Target: a minimum direct gap of 1.76 eV for Si2AsP (single layer), within 0.02 eV. To get there, the biaxial strain in its plane is changed and each run is calculated in GPAW with PBE. Calculations are limited to 0, +1, +2 and +4 %.

At +4 % the result is 1.47 eV.

Too low on the first run, which already used an extreme setting. The remaining choices all lie on one side. Trying +1 %: 1.75 eV. Close enough to 1.76 eV. Stopped after two runs.